The aim is to find, among 8 crystals of space group Pm that contain nitrogen, one with a minimum direct gap of 1.99 eV within 0.09 eV. Candidates are calculated one by one using AM05 in SIESTA.

The candidates and their formation energy, as found in earlier calculations, are as follows.

```
candidate   formation energy (eV/atom)
K2PNO6                         −1.5608
SiGe2Sn3N8                     −0.0469
Na2PNO6                        −1.4764
Cs2PNO6                        −1.6018
AlGa3In4N8                     −0.4148
Hf3SiGe2N8                     −1.0138
Rb2PNO6                        −1.5705
Zr3SiGe2N8                     −0.9549
```

The choice of candidate is guided by earlier results for crystals of space group Pm that contain nitrogen: in these, the formation energy and minimum direct gap mostly move in opposite directions, so a higher formation energy points to a smaller minimum direct gap.

For the first candidate, Rb2PNO6, the result is 3.04 eV. Since the value is too high, Zr3SiGe2N8 is tried next because of its higher formation energy of −0.9549 eV/atom. Its result is 1.94 eV. With 1.94 eV, Zr3SiGe2N8 is within tolerance of the target. In total, two runs were needed.